Screening crystals of space group R3m for a target Fermi velocity

Which of 10 crystals of space group R3m reaches a Fermi velocity of 3.815 ×10⁵ m/s, within 0.200 ×10⁵ m/s? To answer this, I computed the Fermi velocity of one candidate at a time with PBE+D3(BJ) in Quantum ESPRESSO.

The volume per atom of every candidate is known from earlier calculations and is given in the following table.

| candidate | volume per atom (Å³) |
|---|---|
| CdGeP2 | 22.80 |
| GaAgSeS | 21.75 |
| GaAuTeSe | 24.91 |
| AlAgSeO | 16.69 |
| GaAgTeSe | 24.77 |
| AlCuSeO | 14.75 |
| NaGaTeSe | 27.18 |
| Zn2BiBr | 30.26 |
| Cd2BiCl | 34.17 |
| AlAuSeO | 16.64 |

I chose candidates using a trend seen in earlier results for crystals of space group R3m: those with a larger volume per atom mostly have a lower Fermi velocity.

My first calculation was for AlAgSeO, giving 8.026 ×10⁵ m/s. The result lies above the target, which calls for a larger volume per atom. I took Zn2BiBr, at 30.26 Å³, and its calculation gave 3.979 ×10⁵ m/s. This agrees with 3.815 ×10⁵ m/s within the tolerance, so no further candidates needed to be examined.